Calculations with PBE in CP2K seek the biaxial strain in the (001) plane at which the minimum direct gap of Sc3InN4 (Pmm2) equals 1.483 eV, within 0.005 eV. Structure relaxation was done earlier, with r2SCAN. Calculations are available only at 0, +1, +2 and +3 %.

A first calculation at 0 % yields 1.499 eV. A result that is too high at an extreme setting leaves settings on one side only. The search therefore continued with +1 %. This run gave 1.480 eV. The result lies within the tolerance. No further runs were needed. Interpolation between the runs gives exactly 1.483 eV at about +0.84 %.